Adjusting pressure to reach a target change in volume per atom in InCuH2O2 (P-4m2)

Calculations at the PBE level in GPAW 26.7.0 are used here to find at which pressure the change in volume per atom of InCuH2O2 (P-4m2) equals −9.1 %, within 0.4 %. At present, the calculations can be carried out at 2, 4, 6 and 8 GPa only.

A first run at 6 GPa comes out at −7.9 %. The result lies above the target. To find out which way to move, a second run is made at 8 GPa, giving −9.8 %. At this point the search stops with no setting inside the tolerance. For the neighbours 6 GPa and 8 GPa the results enclose −9.1 %, and the nearer one is 8 GPa, with −9.8 %. Drawing a straight line between the two results gives about 7.3 GPa for the target.